Which of 14 crystals that contain tin has a minimum direct gap of 3.9 eV, within 0.1 eV? The minimum direct gap is computed one candidate at a time with r2SCAN+D3(BJ) in GPAW 26.7.0. Previous calculations provide the formation energy for each candidate, listed below.

| candidate | structure | formation energy (eV/atom) |
|---|---|---|
| ZrSn3S8 | Cm | -0.8940 |
| ZrSnS4 | P2/m | -1.1844 |
| HfSn2S6 | C2/m | -0.9980 |
| ZnSn5O6 | P4mm | -1.3433 |
| GeSn3Se8 | P2/m | -0.3671 |
| BaSnF4 | P4/nmm | -3.3470 |
| MoSnS4 | P-6m2 | -0.5755 |
| SnCl4 | P2/c | -1.1622 |
| ZrSn3S8 | C2/m | -0.8944 |
| SnPbBr6 | P312 | -1.0617 |
| GeSnSe4 | P-3m1 | -0.2908 |
| GeSnBi4Se8 | Cm | -0.3770 |
| Sn3Se4S2 | P3m1 | -0.4872 |
| HfSn2Se5S | Cm | -0.8239 |

Earlier results for crystals that contain tin show that a higher formation energy mostly goes with a smaller minimum direct gap, which guides the choice here.

I started with ZrSnS4. Its minimum direct gap comes out as 1.0 eV.

Too low. A lower formation energy should help, so the next candidate is BaSnF4, with a formation energy of -3.3470 eV/atom. It gives 3.9 eV.

This crystal fits, so the search stops.